Here, 10 films that contain nitrogen are candidates. One of them should have a minimum direct gap of 1.6 eV, within 0.1 eV. The candidates are calculated one by one with PBEsol, using VASP.

For each candidate, mean nearest-neighbour distance has already been calculated. The results are given in the table.

```
candidate          crystal structure                     film  mean nearest-neighbour distance (Å)
Na2LiN3O6(010)                  Imm2                   15.4 Å                                 1.53
YSc2InN4(100)                  I-4m2                   11.6 Å                                 2.22
Ga3AsPN(010)                      Cm                    5.5 Å                                 2.08
Si2Ge2SbN3O2(100)                  –  10 Å, Sb at the surface                                 1.81
InN(110)                 zinc blende                   14.1 Å                                 2.13
Al2GaInN4(11-20)                P3m1                    6.5 Å                                 1.88
YScInN3(100)                    C2/m                   14.7 Å                                 2.20
AlIn2N3(010)                    Imm2                   20.3 Å                                 1.97
TaNO(110)                       C2/m                   11.1 Å                                 1.91
YSc2N3(110)                   I4/mmm                    4.6 Å                                 2.16
```

Among films that contain nitrogen, a larger mean nearest-neighbour distance has mostly been found together with a smaller minimum direct gap. The choice of candidates is guided by this.

The first choice is InN(110), with a result of 0.3 eV.

The result is too low. A smaller mean nearest-neighbour distance is therefore sought. Si2Ge2SbN3O2(100) is chosen (1.81 Å), and it gives 1.1 eV.

From a straight line through the last two results, about 1.61 Å is expected for the mean nearest-neighbour distance. Na2LiN3O6(010) is nearest among those left, with 1.53 Å. It gives 2.3 eV.

Among the untried candidates, none has a mean nearest-neighbour distance between 1.53 Å and 1.81 Å. This interval is where the wanted crystal is expected, given the results so far and the search rule. The search is therefore ended without a hit. The closest value was 1.1 eV, for Si2Ge2SbN3O2(100).